For MnCdO2 (R-3m), the question is which biaxial strain in the (0001) plane yields an in-plane stress of 1.957 GPa within 0.400 GPa. Calculations with SevenNet-l3i5, carried out in SevenNet, provide the answer. No settings other than -2.4, -1.2, +1.2 and +2.4 % were considered in the runs.

The first run, at +2.4 %, gives 4.217 GPa.
The current value is too high, and the physics offers a clear guide here: more stretching needs more tensile stress. Following this, the search turns to +1.2 %, where the value is 2.119 GPa.
The value falls within the tolerance, and the search stops here, having used two runs.